### Finding the biaxial strain in the (0001) plane at which SiGe (P3m1) reaches a chosen maximum zone-centre phonon frequency without LO shift

This part asks at which biaxial strain in the (0001) plane the maximum zone-centre phonon frequency without LO shift of SiGe (P3m1) comes to 484.89 cm⁻¹, with a tolerance of 0.90 cm⁻¹. To answer this, calculations were run with PBEsol in VASP. Only a fixed set of settings is available for the runs, namely -0.8, 0, +0.8 and +1.6 %.

A first run is made at +0.8 %, and it gives 468.63 cm⁻¹. This is too low, and one run alone does not show which way to go, so a second run is made at +1.6 %. It gives 466.67 cm⁻¹.

Because the last step was in the wrong direction, -0.8 %, on the opposite side, is tried next. It gives 485.36 cm⁻¹. This meets the target of 484.89 cm⁻¹ within the tolerance, and the search ends.

All of these runs are collected in the following table, in the order they were carried out.

| strain (%) | max. phonon at Γ, no LO shift (cm⁻¹) |
|---|---|
| 0.8 | 468.63 |
| 1.6 | 466.67 |
| -0.8 | 485.36 |